Finding the pressure that gives TiMnO3 (R3c) the wanted density

Here's the question: at which pressure does the density of TiMnO3 (R3c) reach 4.642 g/cm³, to within 0.010 g/cm³? We answer it with PET-OMat-S calculations in UPET 0.3.1. Here the choice is fixed in advance: a run is possible at 0, 2.5, 5, 7.5 and 10 GPa and at no other setting.

We start at 0 GPa and get 4.496 g/cm³. Here is the reasoning. The value is too low, and pressure raises the density. Following that, we pick 2.5 GPa and get 4.572 g/cm³. Drawing a straight line through these two points, the target falls at roughly 4.8 GPa. We go to 5 GPa, the closest setting we can use, and get 4.643 g/cm³. Close enough to 4.642 g/cm³, and the search ends after three runs.